The aim here is to find the biaxial strain in the (001) plane at which the density of TiTaSiGe (Pmmm) equals 8.896 g/cm³ to within 0.020 g/cm³. The calculations use r2SCAN as implemented in VASP. Calculations are available only at -2, -1, 0, +1 and +2 %.

The search starts at 0 %, where the result is 8.702 g/cm³. So far the value is too low. It is known that stretching a crystal usually lowers its density. The next run accordingly used -2 % and obtained 8.887 g/cm³. The result is close enough to 8.896 g/cm³ to lie within the tolerance, so the search stops here.